We want the share of Al replaced by Sc at which the maximum zone-centre vibration frequency of GaAlAs2 (P3m1) comes to 354.87 cm⁻¹, give or take 2.00 cm⁻¹, and we are finding it with r2SCAN in the unnamed plane-wave code. For now, the set of settings we can run is limited to 0, 33.3, 66.7 and 100 %.

The first run, at 0 %, gives 360.47 cm⁻¹. A value that is too high from the very end of the range narrows things down to one side. Our next run therefore used 33.3 %, and it returned 355.42 cm⁻¹. That result falls inside the tolerance, which completes the search.